Matching a required band gap across crystals of space group R-3

The aim was to find, among 13 crystals of space group R-3, a crystal whose band gap equals 6.16 eV to within 0.20 eV. Each candidate was calculated in turn using LDA in CP2K. For reference, the previously calculated volume per atom of each candidate is given in the table.

| candidate | volume per atom (Å³) |
|---|---|
| IClO | 24.207 |
| Al2O3 | 8.714 |
| CdGeO3 | 11.059 |
| CaMgSi2O6 | 10.991 |
| NaSbO3 | 12.768 |
| Si | 17.429 |
| AgSbO3 | 13.350 |
| MgTiO3 | 9.997 |
| SnPbBi2O6 | 15.643 |
| BiI3 | 40.421 |
| MgSnO3 | 11.050 |
| CaPbO3 | 13.766 |
| MgGeO3 | 9.531 |

For crystals of space group R-3, previous calculations indicate that those with a larger volume per atom mostly have a smaller band gap, and the next candidate was chosen on this basis.

1. CdGeO3 was calculated first, with a band gap of 1.72 eV.
2. To raise the value, a candidate with a smaller volume per atom was selected. MgGeO3, with 9.531 Å³, gave 4.12 eV.
3. The result lies below the target. The next candidate, Al2O3, has a smaller volume per atom (8.714 Å³) and gave 6.14 eV.

This crystal thus satisfies the target of 6.16 eV and concludes the search.